The question is which of 12 crystals of space group R3m reaches a minimum direct gap of 2.534 eV, with a tolerance of 0.100 eV. WC calculations in SIESTA test one candidate at a time. The structures used here had earlier been relaxed with PBEsol.

Each candidate comes with a known mean atomic mass:

```json
[
  {"candidate": "MgCdSeS", "mean atomic mass (u)": 61.94},
  {"candidate": "YSc3InN5", "mean atomic mass (u)": 40.86},
  {"candidate": "AlBiO3", "mean atomic mass (u)": 56.79},
  {"candidate": "Al4AsP3", "mean atomic mass (u)": 34.47},
  {"candidate": "Y2ScInN4", "mean atomic mass (u)": 49.20},
  {"candidate": "Sc2O3", "mean atomic mass (u)": 27.58},
  {"candidate": "SnPb4TeSe4", "mean atomic mass (u)": 139.10},
  {"candidate": "AlB4N5", "mean atomic mass (u)": 14.03},
  {"candidate": "Mg2Zn3S5", "mean atomic mass (u)": 40.51},
  {"candidate": "CaSbCN", "mean atomic mass (u)": 46.96},
  {"candidate": "MgGaInO4", "mean atomic mass (u)": 38.98},
  {"candidate": "HfSi4C5", "mean atomic mass (u)": 35.09}
]
```

For crystals of space group R3m, earlier results show that the minimum direct gap is mostly smaller when the mean atomic mass is higher, so the next candidate is chosen with that in mind. YSc3InN5 comes first. Its minimum direct gap is 1.228 eV. The result is too low. Next is AlB4N5, whose mean atomic mass is lower at 14.03 u, and it gives 3.779 eV. A straight line through the last two results puts the target at a mean atomic mass of about 27.12 u. Of those left, Sc2O3 comes nearest (27.58 u), and it gives 3.549 eV. Since the value is too high, Mg2Zn3S5 follows, with its higher mean atomic mass of 40.51 u. The result is 2.519 eV. Its result matches the target of 2.534 eV within the tolerance, and the search stops after four runs.